We calculate the change in volume per atom of 11 bismuth-doped crystals with r2SCAN in the unnamed plane-wave code, one candidate at a time, until one comes within 0.1 % of 1.1 %.

Here is the distance to the site's neighbours for each candidate, as found in earlier calculations.

| candidate | crystal structure | defect | mean distance to neighbours (Å) |
|---|---|---|---|
| In2Ge2O7 | C2/m | Bi-doped, cell of 33 atoms | 2.08 |
| In2SbAs | P3m1 | Bi-doped, cell of 36 atoms | 2.86 |
| GeTe | R3m | Bi-doped, cell of 54 atoms | 3.03 |
| SiC | P6_3mc | Bi-doped, cell of 32 atoms | 2.17 |
| Ga2Se3 | Cc | Bi-doped, cell of 50 atoms | 2.71 |
| AlCd2AgTe4 | Pmm2 | Bi-doped, cell of 32 atoms | 2.78 |
| MgCd4Te4S | Cm | Bi-doped, cell of 50 atoms | 2.84 |
| ZnCuAgSnSe4 | I-4 | Bi-doped, cell of 32 atoms | 2.76 |
| CaWO4 | I4_1/a | Bi-doped, cell of 48 atoms | 2.45 |
| CdGeP2 | I-42d | Bi-doped, cell of 40 atoms | 2.67 |
| ZrSiO4 | I4_1/amd | Bi-doped, cell of 48 atoms | 2.03 |

Among bismuth-doped crystals, a larger distance to the site's neighbours has mostly gone with a smaller change in volume per atom in earlier results, and the search uses this to choose candidates.

To begin, we calculate Bi-doped ZrSiO4 and obtain 3.7 %.

The result is above the target. Next is Bi-doped CdGeP2, whose distance to the site's neighbours is larger at 2.67 Å, and it comes out at 2.5 %.

Too high, so we pick a candidate with a larger distance to the site's neighbours. Bi-doped GeTe has 3.03 Å and gives 1.1 %.

The result lies within the tolerance, which makes this crystal the answer.